### Screening crystals that contain sulfur by density

The task is to find, among 14 crystals that contain sulfur, a crystal with a density of 5.9 g/cm³, to within 0.1 g/cm³. Each candidate is calculated separately with PBE+D3(BJ) in VASP.

The mean atomic mass of every candidate is known beforehand and is shown below.

```
candidate,structure,mean atomic mass (u)
Zr2Te2SeS,P3m1,91
TaS2,rutile,82
SnTeS,P6_3mc,93
W3SnSe4S4,Pmm2,93
TiSn3Se5S3,Pm,75
MoSnTeS3,P3m1,73
VReTeS3,P3m1,77
NbWMo2Se5S3,Pm,80
Zn3SeS2,C222,57
Al4Te2SeS,Pm,59
Ga2Sb2Te3S3,Cm,86
TaWSn2S8,Pmm2,72
Pt4Te3Se4S,P3m1,126
BiSb3Te4SeS,Cm,120
```

In earlier results for crystals that contain sulfur, crystals with a higher mean atomic mass mostly show a higher density. The choice of candidate follows this trend. We start the search with Al4Te2SeS and obtain 3.7 g/cm³. That is too low, so next we pick a crystal with a higher mean atomic mass: Zr2Te2SeS, at 91 u. It gives 5.9 g/cm³. The result lies within the tolerance, so we have found the crystal we wanted after two runs.